Using SIESTA 5.4.2 with PBE, runs at several values of the biaxial strain in the (10-10) plane are made until the density of LiCo6P4 (P-6m2) is within 0.02 g/cm³ of 6.21 g/cm³. Runs are available only at the following settings: 0, +1.5, +3 and +4.5 %.

The search starts at 0 %, which gives 6.45 g/cm³. Going to +1.5 % is the natural next step, because the value is too high and stretching a crystal usually lowers its density. The run at +1.5 % gives 6.33 g/cm³. A straight line through the last two runs reaches the target at about +3.0 %. The nearest available setting is +3 %, which gives 6.21 g/cm³. That is within the tolerance of the target, so the search ends after three runs in total.